**Finding the biaxial strain in the (100) plane that gives W2MoSi6 (C222) the volume per atom I want**

The aim is to locate the biaxial strain in the (100) plane for which the volume per atom of W2MoSi6 (C222) comes to 13.769 Å³ within 0.020 Å³, using PBE in VASP. We can run the calculation at 0, +0.8, +1.6 and +2.4 % and at no other setting.

A first calculation at 0 % comes out at 13.594 Å³. At this point the result is too low. We know that stretching a crystal usually gives it more volume, so the search moves to +1.6 %, and that run gives 13.923 Å³. A linear estimate from the last two results points to roughly +0.85 %. Running at +0.8 %, the nearest setting to that, gives 13.758 Å³. The result is within the tolerance, which ends the search after three runs.